**Selecting a crystal from crystals of three elements by its electronic permittivity**

I search 11 crystals of three elements for an electronic permittivity of 3.39, within 0.20, calculating each candidate in turn with PBEsol in the unnamed plane-wave code. Earlier calculations provide the band gap for all candidates, as follows.

```
candidate         structure  band gap (eV)
CsZnF3     cubic perovskite          3.709
CaAl2Te4              P-42m          1.159
Li4PH                I4_1/a          1.088
InAlN2                 C2/m          1.456
CaLa2S4               I-42d          1.925
AlBiS3                  R3c          1.322
Ba3SrTe4              Pm-3m          1.484
ZrZnO3                  R-3          3.955
Sr2TeS               P4/mmm          1.768
Mg4BeSe5                I-4          2.648
Na3LiH4               Pm-3m          3.391
```

For crystals of three elements, earlier results link a larger band gap to a lower value of electronic permittivity in most cases. I pick candidates with this in mind.

My first run is for Li4PH, and the result is 6.70. That is too high, so I take a crystal with a larger band gap next: Mg4BeSe5, whose band gap is 2.648 eV. It gives 5.08. The result is above the target. Next is Na3LiH4, with a larger band gap of 3.391 eV, which gives 3.41. With this crystal the search is complete after three runs.